Among 9 arsenic-doped crystals, a crystal with a gap between filled and empty levels of 3.427 eV, within 0.100 eV, was sought. Candidates were calculated one after another using r2SCAN in the unnamed plane-wave code.

Earlier calculations had already given distance to the site's neighbours for every candidate. These values are listed below.

```
candidate,crystal structure,defect,mean distance to neighbours (Å)
Zn3P2,P4_2/nmc,"As-doped, cell of 40 atoms",2.41
Cu2ZnSnS4,Pmn2_1,"As-doped, cell of 32 atoms",2.40
AgBC4N4,P-43m,"As-doped, cell of 40 atoms",1.65
In2GeTe,I-42d,"As-doped, cell of 32 atoms",2.68
GaN,zinc blende,"As-doped, cell of 54 atoms",2.24
Li2Se,antifluorite,"As-doped, cell of 48 atoms",2.61
MgHgTe2,I-42d,"As-doped, cell of 40 atoms",2.57
MgCN2,R-3m,"As-doped, cell of 64 atoms",1.71
Sc2O3,R-3c,"As-doped, cell of 40 atoms",2.48
```

Earlier results for arsenic-doped crystals showed that those with a larger distance to the site's neighbours mostly had a smaller gap between filled and empty levels. This guided the choice of candidates.

Starting with As-doped AgBC4N4, the result was 3.781 eV. The result was above the target, so the next candidate had a larger distance to the site's neighbours. This was As-doped MgCN2 (1.71 Å), which gave 3.438 eV. This crystal was within the tolerance of the target, and the search ended after two runs.